Task: set the biaxial strain in the (001) plane so that the volume per atom of ZnAg2GeS4 (I-4) is 20.67 Å³, within 0.01 Å³. Method: LDA. Program: SIESTA. Runs are possible only at -1.5, -0.75, 0, +0.75 and +1.5 %.

First run at 0 %. Result: 20.60 Å³.

The value is too low. We know that stretching a crystal usually gives it more volume. So we move to +0.75 %. The result is 20.67 Å³. This is close enough. The search stops.